The target is a maximum zone-centre phonon frequency without LO shift of 800.3 cm⁻¹, within 20.0 cm⁻¹, and the candidates are 10 crystals that contain indium. Calculations with SevenNet-0 in SevenNet are run for one of them at a time. The mean atomic mass is already known for each candidate, as listed below.

```
candidate	mean atomic mass (u)
ScAlGaInS6 (Cm)	44.9
ScAlIn2O6 (R3)	39.8
In3Cu5 (P-6m2)	82.8
GaIn4AsP4 (R3m)	72.8
GaIn2Sb3 (Cc)	110.8
AlInS3 (P6_3/mmc)	47.6
InCuO (Cmme)	64.8
AlGa2In2As5 (R3m)	77.1
InCu2BO4 (I-4)	39.6
NbInSn2O6 (P4/mmm)	54.1
```

For crystals that contain indium, earlier results suggest that where the mean atomic mass is higher, the maximum zone-centre phonon frequency without LO shift is mostly lower. That points us toward the next candidate.

The search begins with GaIn4AsP4, whose maximum zone-centre phonon frequency without LO shift turns out to be 332.5 cm⁻¹. Too low. The next candidate, InCu2BO4, has a lower mean atomic mass of 39.6 u and gives 813.3 cm⁻¹. The search is complete after two runs, since this crystal meets the requirement.